Finding the share of Mg replaced by Li that gives BaCaMg2Zn2 (Amm2) the volume per atom we want

We run SevenNet 0.13.0 with SevenNet-0 on BaCaMg2Zn2 (Amm2) and change the share of Mg replaced by Li until the volume per atom lands on 26.93 Å³, within 0.04 Å³. Here the calculations cover 0, 25, 50, 75 and 100 % and no other settings.

We start at 50 % and get 26.50 Å³. That lands below the target. To see which way to go, we run a second time at 75 % and get 26.38 Å³. We went the wrong way, so the next run is at 25 %, on the other side. It gives 26.85 Å³. Good direction, too short a step. We go further, to 0 %, and get 27.06 Å³. The results for the neighbouring settings 0 % and 25 % straddle 26.93 Å³, but neither comes within the tolerance. 25 % is the closer of the two and gives 26.85 Å³. Joining the two results with a straight line, we reach 26.93 Å³ at about 15 %.